Biaxial strain in the (001) plane and the density of Si3GeO8 (C2/m)

This entry tracks a search over biaxial strain in the (001) plane for Si3GeO8 (C2/m). The target is a density of 4.620 g/cm³ within 0.006 g/cm³, and each run uses rigid-ion Morse in LAMMPS 22 Jul 2025. Runs can be done at -2.4, -1.6, -0.8 and 0 % only.

The search starts at −2.4 %, which gives 4.707 g/cm³. With the value too high and the fact that stretching a crystal usually lowers its density, −1.6 % is the next setting to run. It yields 4.664 g/cm³. From the last two runs, a linear estimate gives roughly −0.78 %. The closest setting that can be run is −0.8 %, and it yields 4.621 g/cm³. This meets the tolerance. Search finished.